# Matching a wanted shear modulus within crystals of space group P3m1

Which of these 15 crystals of space group P3m1 has a shear modulus of 106.77 GPa, within 4.00 GPa? We calculate the shear modulus one candidate at a time with PBEsol in the unnamed code. We already have the mean nearest-neighbour distance for all candidates from earlier calculations. Here they are.

```json
[
  {"candidate": "ZrWN", "mean nearest-neighbour distance (Å)": 2.15},
  {"candidate": "ZrMoN", "mean nearest-neighbour distance (Å)": 2.15},
  {"candidate": "Si5GeC6", "mean nearest-neighbour distance (Å)": 1.89},
  {"candidate": "AlB2Sb2As", "mean nearest-neighbour distance (Å)": 2.23},
  {"candidate": "Zn2Cd2TeS3", "mean nearest-neighbour distance (Å)": 2.44},
  {"candidate": "B3AsPN", "mean nearest-neighbour distance (Å)": 1.80},
  {"candidate": "ScAlInN3", "mean nearest-neighbour distance (Å)": 2.17},
  {"candidate": "Al2GaInSb4", "mean nearest-neighbour distance (Å)": 2.68},
  {"candidate": "AlIn2AsP2", "mean nearest-neighbour distance (Å)": 2.49},
  {"candidate": "Ta2NbVC2", "mean nearest-neighbour distance (Å)": 2.13},
  {"candidate": "Zn2Hg2TeS3", "mean nearest-neighbour distance (Å)": 2.44},
  {"candidate": "NbAlCO", "mean nearest-neighbour distance (Å)": 1.95},
  {"candidate": "Ti2Al9Ni2Cu2", "mean nearest-neighbour distance (Å)": 2.48},
  {"candidate": "Ga2AsP", "mean nearest-neighbour distance (Å)": 2.39},
  {"candidate": "Zn2TeS", "mean nearest-neighbour distance (Å)": 2.40}
]
```

For crystals of space group P3m1, earlier results point to a pattern: when the mean nearest-neighbour distance is larger, the shear modulus is mostly lower. We choose candidates with that in mind.

First up is Zn2TeS, which gives 26.91 GPa.

Too low, which points to a smaller mean nearest-neighbour distance. NbAlCO, at 1.95 Å, gives 61.69 GPa.

Since that is too low, we choose B3AsPN, with a smaller mean nearest-neighbour distance of 1.80 Å, and obtain 108.51 GPa.

That is close enough to 106.77 GPa. This crystal is the answer, and the search took three runs.